### Screening the density of states near the Fermi level of crystals that contain lanthanum

The question is which of 12 crystals that contain lanthanum has a density of states near the Fermi level of 0.83 states/eV per atom, within 0.03 states/eV per atom. The density of states near the Fermi level is calculated with PBEsol in the unnamed plane-wave code, one candidate at a time. Earlier calculations provide the mean nearest-neighbour distance of all candidates, as summarized below.

```
candidate,structure,mean nearest-neighbour distance (Å)
LaNiPO,P4/nmm,2.29
KLaCrO3,Imm2,2.10
La6MgSi,P4/mmm,3.37
LaGa2,P6/mmm,2.74
LaRh3B,Pm-3m,2.29
LaYFe2O6,P-3m1,1.98
SrLaNb2O6,I-42m,2.14
La2NiSiO6,P4/mmm,1.97
LaRu2P2,I4/mmm,2.49
La2BiO2,I4/mmm,2.61
LaFeSi,P4/nmm,2.53
LaZn2,P6/mmm,2.83
```

The choice is guided by earlier results for crystals that contain lanthanum: in these, a larger mean nearest-neighbour distance mostly comes with a higher density of states near the Fermi level.

The search opens with La2BiO2, at 0.16 states/eV per atom.

Since the result falls short of the target, the next choice is La6MgSi, whose mean nearest-neighbour distance of 3.37 Å is larger. It yields 1.32 states/eV per atom.

The value is too high, which points to a smaller mean nearest-neighbour distance. The next candidate, LaGa2 at 2.74 Å, gives 0.56 states/eV per atom.

Following a straight line through the two latest results, the target lies at a mean nearest-neighbour distance near 2.96 Å, so LaZn2 (2.83 Å), the nearest remaining candidate, is tried and gives 0.83 states/eV per atom.

This crystal is the one sought, which ends the search after four runs.